### Which of the crystals of space group Cmmm has the degree of spin polarisation near the Fermi level we want?

The search here runs through 12 crystals of space group Cmmm, looking for a degree of spin polarisation near the Fermi level of 94 % within 3 %. Each candidate is calculated in turn with LDA, using SIESTA. Structural relaxation was done beforehand, with PBEsol. Each candidate comes with a known mean atomic mass, shown in the following table.

| candidate | mean atomic mass (u) |
|---|---|
| MnCo2Pd5 | 88.1 |
| MnFeNiPt | 91.1 |
| MnCo2Ni5 | 58.3 |
| MnCo2Pt5 | 143.5 |
| TiVO4 | 27.1 |
| FeNi2Pt | 92.1 |
| MnNi2Pt | 91.9 |
| MnMo | 75.4 |
| CrPbO4 | 53.9 |
| VWSe4 | 91.8 |
| Fe3Pd | 68.5 |
| MnFe2Ni2Pt3 | 108.7 |

For crystals of space group Cmmm, earlier calculations suggest that the degree of spin polarisation near the Fermi level is mostly lower when the mean atomic mass is higher. The choice of candidates follows that trend. The search starts with MnFe2Ni2Pt3, which gives 24 %. Below the target, then. Next in line is CrPbO4, chosen for its lower mean atomic mass of 53.9 u, and it gives 93 %. This crystal fits, and the search ends here.